We ask at which biaxial strain in the (0001) plane the band gap of WS2 (P6_3/mmc) reaches 0.66 eV, within 0.02 eV, and answer this with PBE calculations in Quantum ESPRESSO 7.5. All calculations start from crystal structures that were first relaxed with PBE+D3(BJ). Calculations are available only at the following settings: 0, +1.5, +3 and +4.5 %.

The first run, at 0 %, gives 0.88 eV. A value that is too high at the very end of the range leaves only one direction open. The search accordingly moves to +1.5 %, where the result is 0.87 eV. The last step went in the right direction but not far enough, so the next run goes further, to +4.5 %. It gives 0.41 eV. The last two runs, joined by a straight line, point to roughly +2.9 %. At +3 %, the closest setting available, the value is 0.65 eV. That result is close enough to the target, so no further runs are needed. In total the search took four runs.